### Determination of the share of Si replaced by Ge required for a target lattice parameter a in NiPdIr2Si4 (Pm)

Calculations at the PBEsol level with VASP were used to find the share of Si replaced by Ge for which the lattice parameter a of NiPdIr2Si4 (Pm) equals 5.49 Å to within 0.01 Å. The available settings are restricted to 0, 25, 50, 75 and 100 %.

A first run at 75 % gave 5.45 Å. The value was too low. To establish the direction of the change, a further run was carried out at 100 %, which gave 5.49 Å. Agreement within the tolerance was thereby reached after two runs, and the search was ended.